### Screening crystals of space group Pmm2 by net spin moment per atom

I searched 12 crystals of space group Pmm2 for a net spin moment per atom of 0.7 μB, allowing 0.1 μB either way, calculating one candidate at a time with PBE in GPAW.

Here are the candidates with their volume per atom, as found in earlier calculations:

| candidate | volume per atom (Å³) |
|---|---|
| FeCoCuAu | 13.4 |
| ScHf2V | 20.7 |
| Fe3Pd5 | 14.3 |
| ZrCo6Mo | 12.4 |
| Co2NiAg | 12.7 |
| NaLiMn2S4 | 17.6 |
| CoNiCu2 | 11.4 |
| FeCoNi2 | 11.1 |
| Co2NiRh | 11.9 |
| Fe3Ni5 | 11.3 |
| KTiSO | 22.3 |
| Co7W | 11.5 |

Among crystals of space group Pmm2, the earlier calculations mostly pair a larger volume per atom with a smaller net spin moment per atom. I applied this rule only to crystals of space group Pmm2 when choosing the next candidate.

For the first candidate, Fe3Ni5, I obtained 1.4 μB. That is too high, so I moved to a crystal with a larger volume per atom: NaLiMn2S4, at 17.6 Å³. It gave 1.0 μB. From a linear estimate through the last two results, the target lies near a volume per atom of 22.3 Å³. The closest remaining candidate is KTiSO, at 22.3 Å³. It gave 0.2 μB. A straight line through the last two results puts the target at a volume per atom of about 19.4 Å³. Of the candidates left, ScHf2V comes nearest with 20.7 Å³, and it gave 0.2 μB. After four runs, I stopped the search without a match. Judging from the results so far and the rule that guided the search, the wanted crystal should have a volume per atom between 17.6 Å³ and 20.7 Å³, but none of the untried candidates lies in that range. The closest result was that of NaLiMn2S4, at 1.0 μB.